We searched for the share of Ca replaced by Pb that brings the band gap of CaSe (rock salt) to 0.78 eV within 0.09 eV, using vdW-DF-C09 in SIESTA. The calculations are limited to 0, 25, 50, 75 and 100 %.

The run at 25 % comes first and gives 1.19 eV. That is too high, and one run does not show which way to go, so a second run follows at 75 %. It gives 0.42 eV. A linear estimate from the last two runs puts the target at about 52 %, so we run the closest setting, 50 %, and get 0.75 eV. That is within tolerance, so no further run is needed. The search took three runs.